optB88-vdW calculations in SIESTA locate the biaxial strain in the (001) plane that gives Ta (bcc) a volume per atom of 18.47 Å³, within 0.02 Å³. The available runs cover 0, +1, +2 and +3 % and no settings in between.

The search begins at +2 %, which gives 18.38 Å³. The current result is too low, and stretching a crystal usually gives it more volume. The search therefore tries +3 % next and obtains 18.48 Å³. The result lies within the tolerance, which ends the search after two runs. Between the calculated points, the value reaches exactly 18.47 Å³ at roughly +2.90 %.